I wanted to find the strain along [100] under uniaxial stress at which W3MoO12 (Pmmm) has a uniaxial stress of 3.074 GPa, give or take 0.600 GPa, and used PBE in GPAW 26.7.0 to get there. I can only run the calculations at -1, -0.5, +0.5 and +1 %, so the answer has to come from one of those settings.

I started at +1 % and got 5.556 GPa. The result so far is too high, and more stretching needs more tensile stress. That points to −0.5 %, and the run there gave −2.987 GPa. A straight line through the last two runs reaches the target at about +0.56 %. The nearest setting I can use is +0.5 %, which gives 2.857 GPa. This is close enough to 3.074 GPa, so no further runs were needed.